## Which of the crystals of three elements has the minimum direct gap I need

I looked for a crystal among 10 crystals of three elements with a minimum direct gap of 1.911 eV, give or take 0.100 eV. Each candidate was calculated in turn with SCAN in GPAW. The crystal structures were relaxed with PBEsol before these calculations.

The candidates, with their known mean atomic mass:

| candidate | structure | mean atomic mass (u) |
|---|---|---|
| W2MoSi6 | C222 | 70 |
| Cd2TeSe | Pmc2_1 | 108 |
| SrLi4P2 | R-3m | 25 |
| ScAlN2 | R-3m | 25 |
| InCuO2 | P6_3/mmc | 53 |
| Pb3SeS2 | P-3m1 | 127 |
| Li8ZrO6 | R-3 | 16 |
| SnC3O8 | C2 | 24 |
| Cd2SeS | R3m | 84 |
| Be2CdTe3 | C222 | 86 |

Among crystals of three elements, a higher mean atomic mass has mostly gone with a smaller minimum direct gap in earlier results, so I let that guide which candidate to try.

The first candidate is Li8ZrO6, and its minimum direct gap comes out as 5.829 eV. To bring the value down I chose Cd2TeSe, with a higher mean atomic mass (108 u). It gives 0.926 eV. A straight line through the last two results puts the target at a mean atomic mass of about 90 u. The nearest candidate left is Be2CdTe3 (86 u), and it gives 1.955 eV. This crystal is the match, and the search is finished after three runs.